Selecting from crystals that contain lithium a crystal with a required Drude plasma energy

The question in this section is which of 12 crystals that contain lithium has a Drude plasma energy of 6.17 eV, to within 0.10 eV. The Drude plasma energy was calculated one candidate at a time with PBE in Quantum ESPRESSO 7.5.

The table below lists the Fermi velocity of each candidate, taken from earlier calculations.

| candidate | structure | mean Fermi velocity (×10⁵ m/s) |
|---|---|---|
| LiMg2Ga | Heusler | 6.86 |
| LiPd2Ge | Heusler | 7.00 |
| LiAg2Ge | Heusler | 9.86 |
| BaLi2 | P6/mmm | 4.39 |
| LiMg2Tl | Heusler | 7.63 |
| Li2AgPb | F-43m | 9.84 |
| LiAl2Ir | Heusler | 7.66 |
| Li2InAg | F-43m | 10.23 |
| LiMg2Zn | Heusler | 10.90 |
| LiHg | CsCl type | 11.62 |
| LiGa2 | fluorite | 11.61 |
| Li2AgSn | F-43m | 9.89 |

For crystals that contain lithium, earlier results suggest that a higher Fermi velocity usually goes with a higher Drude plasma energy. This trend helped to decide which candidate to try next. The search started with LiMg2Tl, giving a Drude plasma energy of 4.86 eV. The value is below the target, so the next candidate has a higher Fermi velocity. This is Li2AgPb (9.84 ×10⁵ m/s), which gives 6.14 eV. As this falls within the tolerance, this crystal is the one sought, and no further crystals were examined.